Which biaxial strain in the (110) plane gives GeS2 (I-42d) a maximum zone-centre phonon frequency without LO shift of 400.1 cm⁻¹ within 0.5 cm⁻¹? Runs with PBEsol in the unnamed plane-wave code answer this. Runs are possible only at -1.2, 0, +1.2 and +2.4 %.

Starting at 0 %, the result is 396.4 cm⁻¹.

Too low, direction unknown from one run. Second run at −1.2 % gives 400.1 cm⁻¹.

The search is complete after two runs, as this result lies within tolerance.